Task: find the strain along [100] under uniaxial stress at which YCrO3 (Pnma) has a band gap of 1.990 eV, give or take 0.005 eV. Each run uses r2SCAN in VASP. We can only run the calculations at -0.8, 0, +0.8 and +1.6 %.

At +1.6 %, the starting point, the value is 1.957 eV.
Starting at an extreme setting gave a value that was too low. Only one direction is now open. The next run uses 0 % and returns 2.026 eV.
A linear estimate from the last two points puts the target near +0.83 %. We run at +0.8 %, the closest setting on offer, and get 1.992 eV.
The result falls within the tolerance. No further runs are needed.